We look for the biaxial strain in the (001) plane that brings the mean nearest-neighbour distance of MgZnTeSe (Pmm2) to 2.549 Å, with a tolerance of 0.001 Å, using PBEsol+U calculations in VASP. Calculations are possible at 0, +0.5, +1 and +1.5 %, but not at any setting in between.

The first calculation is made at 0 % and gives 2.538 Å. At this stage the value is too low. We know that stretching a crystal usually moves its atoms apart, so we move to +0.5 % and obtain 2.541 Å. A straight line through the last two runs reaches the target at about +1.83 %. The nearest available setting is +1.5 %, which gives 2.549 Å. The target of 2.549 Å is met within the tolerance, and the search ends here.